At which biaxial strain in the (100) plane does the mean nearest-neighbour distance of SiGe2Sn (Cm) come to 2.467 Å, within a tolerance of 0.001 Å? To answer this, a series of PET-OMAD-S calculations was run in UPET 0.3.1. Calculations are available only at -3, -2, -1 and 0 %, so the answer can be given only in terms of these settings.

The first setting tried is 0 %, which gives 2.475 Å. It is established that stretching a crystal usually moves its atoms apart. As the value found up to this point is too high, the search continued at -2 %, where the calculation gave 2.459 Å. From a straight line through the last two results, the target should be reached at about -1.0 %, and the run at the nearest available setting, -1 %, yields 2.468 Å. The result is thus within the tolerance, which concludes the search after three runs.